For Al2GaN3 (I4/mmm), I'm looking for the biaxial strain in the (100) plane that gives a Young's modulus of 467.8 GPa ± 3.0 GPa, using PBEsol in Quantum ESPRESSO. Calculations were possible at -2.25, -1.5, -0.75 and 0 %, and at no other settings.

Starting point −1.5 %, result 508.3 GPa.

That's too high, and one run doesn't show which way to go, so the next is at 0 %. It gives 466.7 GPa.

Close enough to the target of 467.8 GPa. Done after two runs.